**Matching a given transverse speed of sound among crystals that contain lead**

Which of 13 crystals that contain lead has a transverse speed of sound of 1.349 km/s, within 0.070 km/s? To answer this, the transverse speed of sound is computed for each candidate in turn, with SevenNet-0 in SevenNet 0.13.0. For each candidate, the volume per atom has been determined in earlier calculations:

```
candidate    structure  volume per atom (Å³)
Cs4Sn3PbF12      Im-3m                  22.5
La2TiPbO6          R-3                  15.4
Pd3GePb2          R-3m                  19.7
SrPb3O4          Pm-3m                  18.1
AlAu2PbO4        P-6m2                  14.2
Zr3Cu4Pb2        P-62m                  18.5
CaZr2PbO6         Amm2                  14.5
Mn4Co8PbSb3      Pm-3m                  13.7
BaHf2PbO6         Pmm2                  14.7
PtPb2             P31m                  27.3
Ti2Pb2SO5         Amm2                  15.9
PbSb2O6          P-31m                  15.3
Si2GePbO8         C2/m                   9.9
```

Among crystals that contain lead, earlier calculations indicate that those with a larger volume per atom generally have a lower transverse speed of sound, and the selection was made on this basis. Starting with La2TiPbO6, the calculated value is 2.309 km/s. Since the result is too high, Zr3Cu4Pb2 is chosen next for its larger volume per atom of 18.5 Å³. Its calculated value is 1.391 km/s. As the result lies within the tolerance, the search ended with this crystal.